## Choice of biaxial strain in the (001) plane for a target strain normal to the plane in Cu2AgPd (P4/mmm)

For Cu2AgPd (P4/mmm), the strain normal to the plane is to be brought to -1.308 %, within 0.300 %, by choice of biaxial strain in the (001) plane. Each run is a calculation with SevenNet-0 in SevenNet 0.13.0. The calculations are restricted to the settings -1.5, -0.75, +0.75 and +1.5 %.

A first calculation at -0.75 % returns 1.300 %.

The current result is too high. It is known that a crystal that is stretched in a plane usually gets thinner across it. The search therefore moves to +1.5 %, which yields -2.588 %.

Fitting a straight line to the last two runs gives roughly +0.76 %. The closest setting is +0.75 %, where the value is -1.286 %.

The deviation from the target -1.308 % is within the tolerance. The search ends here.